Which of 11 crystals that contain cadmium has a formation energy of −1.11 eV/atom, within 0.08 eV/atom? The formation energy is calculated for one candidate at a time with r2SCAN in VASP. Listed below is the volume per atom for each candidate, as found in earlier calculations.

<table>
<tr><th>candidate</th><th>structure</th><th>volume per atom (Å³)</th></tr>
<tr><td>MgZnCdS3</td><td>P3m1</td><td>22.49</td></tr>
<tr><td>Cd2Ge2AsP3</td><td>C2</td><td>23.13</td></tr>
<tr><td>CdPb3Se2S2</td><td>I4/mmm</td><td>26.56</td></tr>
<tr><td>Cd2HgTe3</td><td>Pm</td><td>35.36</td></tr>
<tr><td>Y2Mg3Cd5</td><td>Amm2</td><td>24.23</td></tr>
<tr><td>Cd4Te2SeS</td><td>Pmm2</td><td>31.01</td></tr>
<tr><td>Mg2CdO3</td><td>I4/mmm</td><td>10.88</td></tr>
<tr><td>Cd3PbSe4</td><td>Pm-3m</td><td>24.64</td></tr>
<tr><td>Ga4CdSb4S</td><td>R3m</td><td>28.23</td></tr>
<tr><td>CdMoSiO6</td><td>P312</td><td>11.28</td></tr>
<tr><td>NaCdBO3</td><td>C2/c</td><td>11.84</td></tr>
</table>

Since earlier results for crystals that contain cadmium show a higher formation energy mostly where the volume per atom is larger, the candidates are chosen with this in mind.

1. First comes Cd4Te2SeS, whose formation energy comes out as −0.64 eV/atom.
2. The next candidate, CdPb3Se2S2, has a smaller volume per atom (26.56 Å³), as the last result was too high. It gives −0.64 eV/atom.
3. For MgZnCdS3, chosen for its smaller volume per atom of 22.49 Å³ after a result that was too high, the calculation gives −1.12 eV/atom.

This is the crystal that was looked for, and the search ends here.